At which share of Cr replaced by W does the linear thermal expansion coefficient at 300 K of Cr (bcc) reach 4.36 ×10⁻⁶/K, within 0.10 ×10⁻⁶/K? Calculations with PBEsol in VASP answer this. Runs are possible only at 0, 25, 50, 75 and 100 %.

The calculation at 0 % comes first. It gives 6.33 ×10⁻⁶/K.

The first run sat at an end of the range. Its value was too high. So only the settings on one side are left. We try 25 % next and get 5.88 ×10⁻⁶/K.

The last step helped, but more is needed. So the next run is at 50 %. It gives 5.21 ×10⁻⁶/K.

The last two runs give a straight line. It reaches the target at about 82 %. We run at 75 %, the nearest setting, and get 4.98 ×10⁻⁶/K.

The direction was right, but the step was too short. So we go on to 100 %. The result is 4.39 ×10⁻⁶/K.

This is within the tolerance. The search ends.